At which strain along [010] under uniaxial stress does the density of NiPtGe2 (Pmc2_1) come to 10.92 g/cm³, within 0.01 g/cm³? The question was answered with PBEsol calculations carried out in CP2K 2026.2. Runs are available at -2.4, -1.2, 0, +1.2 and +2.4 % and at no other settings, which means the setting in question can only be one of these.

The initial run is made at 0 % and gives 11.01 g/cm³.

It is known that stretching a crystal usually lowers its density. With the current value too high, this pointed the search toward +2.4 %, and the run there gave 10.92 g/cm³. The result is within the tolerance of the target, which concludes the search.